Goal: find the pressure that gives SnSiO4 (P2_1) a density of 4.0 g/cm³, to within 0.1 g/cm³. Each run is a PBE calculation in VASP 6.6.1. We can only run the calculations at 0, 1.5, 3, 4.5 and 6 GPa.

First run: 6 GPa, giving 4.8 g/cm³. Because pressure raises the density, a result that is too high calls for a move toward 3 GPa. That run gives 4.2 g/cm³. The linear estimate is about 2.0 GPa. We use 1.5 GPa, the nearest setting, and obtain 4.0 g/cm³. This is within the tolerance, so the search ends.